**Screening crystals of three elements by their minimum direct gap**

Calculations with HSE06 in the unnamed plane-wave code are used to identify which of 13 crystals of three elements reaches a minimum direct gap of 3.148 eV, within 0.100 eV, by taking the candidates one at a time. The structures used here were not relaxed with the same method but had been relaxed beforehand with r2SCAN. The mean atomic mass is already known for every candidate, and the table below lists it.

```
candidate         structure  mean atomic mass (u)
LiCuCl2                R-3m                    35
Hf3SnO8                Immm                    65
KTaO3      cubic perovskite                    54
ZnCd5Te6               P3m1                   116
Lu2GeTe               I-42d                   138
Ca2MgTe3                 Cc                    81
AlCuSe2               I-42d                    62
BaSnO3     cubic perovskite                    61
LiNbO3                 P4mm                    30
LiGaSe2               I-42d                    59
RbZnF3     cubic perovskite                    42
Zn2TeS                  R3m                    73
TiGe3O8                Pmmm                    33
```

Among crystals of three elements, a higher mean atomic mass has mostly gone together with a smaller minimum direct gap in earlier results, and the search uses this to decide which candidate to try.

Our first calculation is for BaSnO3, and it returns a minimum direct gap of 2.950 eV.

Being below the target, the result points toward a lower mean atomic mass, so we calculate LiGaSe2 (59 u) and find 3.183 eV.

Because this result meets the target of 3.148 eV within the tolerance, this crystal is the one the search was after.